The search covers 13 crystals that contain ruthenium and seeks a formation energy of -0.32 eV/atom, within 0.07 eV/atom. Each step is one PBE calculation in VASP.

Earlier calculations give the mean nearest-neighbour distance of each candidate:

| candidate | mean nearest-neighbour distance (Å) |
|---|---|
| RuGe (CsCl type) | 2.6295 |
| Co3Cu5Ru2 (P-6m2) | 2.5463 |
| CoCuRu2 (P-6m2) | 2.5565 |
| Ru2B3 (P6_3/mmc) | 2.0560 |
| Sr2HfRuO6 (P4/mcc) | 2.1437 |
| ZnFeRuGe (I4/mmm) | 2.5300 |
| PtRu5 (P-6m2) | 2.6416 |
| VRuO3 (R3c) | 1.9550 |
| RuWO5 (Pmma) | 1.9105 |
| Ru2Ge3 (I4/mmm) | 2.6185 |
| CoRuO3 (R3c) | 1.9451 |
| Ru2P (antifluorite) | 2.4005 |
| Fe5Pt2Ru (Cmmm) | 2.6252 |

The choice uses a trend from earlier results for crystals that contain ruthenium: where the mean nearest-neighbour distance is larger, the formation energy is mostly higher.

First candidate: Sr2HfRuO6, with -2.59 eV/atom. Too low, so next a crystal with a larger mean nearest-neighbour distance: PtRu5, at 2.6416 Å. It gives 0.01 eV/atom. Drawing a straight line through the last two results gives a mean nearest-neighbour distance of about 2.5784 Å. The closest remaining crystal is CoCuRu2, at 2.5565 Å, with 0.20 eV/atom. CoCuRu2 moved the result away from the target, against the rule of thumb. So mean nearest-neighbour distance is not all that counts. The search continues. Since the value is too high, the next candidate has a smaller mean nearest-neighbour distance: Ru2P, with 2.4005 Å. Result: -0.31 eV/atom. The search is over: this is the crystal sought. Total: four runs.